Density of Zn3Ga (Immm) as a function of biaxial strain in the (001) plane

The task is to find the biaxial strain in the (001) plane at which Zn3Ga (Immm) has a density of 6.71 g/cm³, within 0.01 g/cm³. The runs use MACE-MPA-0 in MACE. The set of possible settings is fixed. It consists of -1, 0, +1 and +2 %.

First run: 0 %, giving 6.76 g/cm³. Because stretching a crystal usually lowers its density and the current value is too high, the next setting to try is +1 %. This yields 6.71 g/cm³. That meets the tolerance, and the search stops after two runs.